We want the biaxial strain in the (001) plane at which InN (rock salt) has a mean nearest-neighbour distance of 2.2889 Å. A tolerance of 0.0030 Å is allowed. The runs use LDA in VASP. The available settings are -2.25, -1.5, -0.75 and 0 %. No other values can be run.

First run: -1.5 %. Result: 2.2717 Å.

So far the value is too low. Physics helps here: stretching a crystal usually moves its atoms apart. The next run therefore uses 0 % and gives 2.3063 Å.

Draw a straight line through the last two points. It hits the target near -0.75 %. The next run is at -0.75 % and gives 2.2890 Å.

This meets the target of 2.2889 Å. The search took three runs.